# Screening crystals of space group P4/nmm for a chosen elastic constant C33

Goal: among 12 crystals of space group P4/nmm, a crystal with an elastic constant C33 of 415 GPa (within 20 GPa). Each candidate was run singly with PBE in GPAW 26.7.0. Known from previous calculations, the formation energy of the candidates was as follows.

```
candidate,formation energy (eV/atom)
NaLiTe,-1.00
LiScCoH5,-0.40
CsLiCl2,-1.94
ZrSiTe,-0.82
ZrSiS,-1.24
NaAgTe,-0.55
LiBeP,-0.60
WMoSi4,-0.41
CsLiBrCl,-1.84
MnWAs,0.16
SrAgSeCl,-1.42
CsLiBr2,-1.76
```

Guide for the choice: in earlier results for crystals of space group P4/nmm, those with a higher formation energy mostly also had a higher elastic constant C33. First candidate: CsLiBrCl. Its elastic constant C33 came out as 31 GPa. Since the value was too low, the next candidate needed a higher formation energy. LiScCoH5, at −0.40 eV/atom, was run and gave 84 GPa. Too low, so a crystal with a higher formation energy was taken next: MnWAs (formation energy 0.16 eV/atom). It gave 414 GPa. The value fell within the tolerance, so the search ended with this crystal.